Goal: find, among 14 crystals that contain molybdenum, a crystal whose formation energy is −1.0297 eV/atom within 0.0500 eV/atom. Calculations use rVV10 in VASP, one candidate at a time. Earlier calculations already give the mean nearest-neighbour distance of every candidate, listed below.

| candidate | mean nearest-neighbour distance (Å) |
|---|---|
| BaMoGeO6 (P312) | 2.03 |
| MoSnSe3S (P3m1) | 2.65 |
| PtMoS4 (P-6m2) | 2.46 |
| Ti2MoSe2S4 (P3m1) | 2.47 |
| PtMoTe2S2 (P3m1) | 2.57 |
| NbMoSe3S (P3m1) | 2.56 |
| WMo3 (P2/m) | 2.76 |
| ZrMoSe4 (P-6m2) | 2.66 |
| WMoTe4 (Pm) | 2.79 |
| WMoTe4 (P-6m2) | 2.77 |
| VMoI6 (P-31m) | 2.79 |
| VMoCl6 (P-31m) | 2.41 |
| Nb2WMoSe6S2 (Pmm2) | 2.54 |
| ReMoTe2S2 (P3m1) | 2.55 |

Among crystals that contain molybdenum, a larger mean nearest-neighbour distance has mostly gone with a higher formation energy in earlier results, so the choice is made with that in mind.

First candidate: WMoTe4 (Pm), with a formation energy of −0.0816 eV/atom. Too high. Next is Ti2MoSe2S4, which has a smaller mean nearest-neighbour distance (2.47 Å), giving −1.0546 eV/atom. Close enough to −1.0297 eV/atom. This crystal is the one, found after two runs.